The task is to set the share of Sb replaced by Bi so that the volume per atom of GaSb (zinc blende) is 31.27 Å³, give or take 0.20 Å³. We use PBEsol calculations in VASP. Only the following settings are possible for the runs: 0, 25, 50, 75 and 100 %.

The first run is at 75 %. It gives 30.88 Å³. The result is too low. One run is not enough to show the direction. So we also run at 50 %, which gives 30.08 Å³. The last step moved away from the target. We try 100 % instead, on the other side. This gives 31.71 Å³. Between 75 % and 100 % there is no other setting. The target of 31.27 Å³ lies between their results, but neither is within the tolerance. The closest is 75 %, with 30.88 Å³. A linear estimate gives about 87 %.

Every run from the steps above appears in the table below, with the first run at the top.

| share replaced (%) | volume per atom (Å³) |
|---|---|
| 75 | 30.88 |
| 50 | 30.08 |
| 100 | 31.71 |